Adjusting biaxial strain in the (0001) plane to reach a set volume per atom for B7P3N4 (R3m)

Objective: a volume per atom of 8.160 Å³ ± 0.020 Å³ for B7P3N4 (R3m), reached by adjusting the biaxial strain in the (0001) plane. Method: PBEsol, run in VASP. The available settings are limited to -1.5, -0.75, 0, +0.75 and +1.5 %, and no runs are possible in between.

Run 1 at 0 %: 8.219 Å³. Status: the value is too high. It is known that stretching a crystal usually gives it more volume. Setting -1.5 % lies on the side this indicates, and its result is 8.016 Å³.

The last two runs, joined by a straight line, point to roughly -0.44 %. Run at -0.75 %: 8.118 Å³. Between -0.75 % and 0 % there is no further setting to try, and the target of 8.160 Å³ sits between their results without either being close enough. The nearest value is 8.118 Å³, from -0.75 %. Interpolation between the two points puts the target at about -0.44 %.